# Share of In replaced by Ga as a handle on the lattice parameter a of In4SbP3 (P-43m)

At which share of In replaced by Ga does the lattice parameter a of In4SbP3 (P-43m) come to 5.900 Å, within 0.020 Å? Calculations with PBE in VASP answer this. For this exercise, the available settings are limited to 0, 25, 50, 75 and 100 %.

At 75 %, the first run gives 5.796 Å. With the result below the target and only one run done, the direction is unclear. A run at 25 % gives 6.019 Å. The last two runs, joined by a straight line, point to about 52 %. At 50 %, the nearest setting available, the result is 5.909 Å. With this, the result is within the tolerance and we stop after three runs.